The aim is to find the biaxial strain in the (001) plane at which HfSiO4 (I4_1/amd) reaches a strain normal to the plane of -0.273 %, to within 0.060 %. We use MACE-MPA-0 calculations, run in MACE 0.3.16. The workflow supports runs at -1, -0.5, +0.5 and +1 % and at no other settings.

The starting point is +1 %, with a result of -0.552 %. The value so far is too low. Since a crystal that is stretched in a plane usually gets thinner across it, the next setting to try is -0.5 %, which gave 0.293 %. Drawing a straight line through the last two results puts the target at about +0.50 %. We run at +0.5 %, the closest setting available, and get -0.282 %. This is close enough to the target of -0.273 %, and the search ends after three runs.

All of the runs mentioned above are gathered in the following table, in the order they were made.

```
strain (%)  normal strain (%)
1                      -0.552
-0.5                    0.293
0.5                    -0.282
```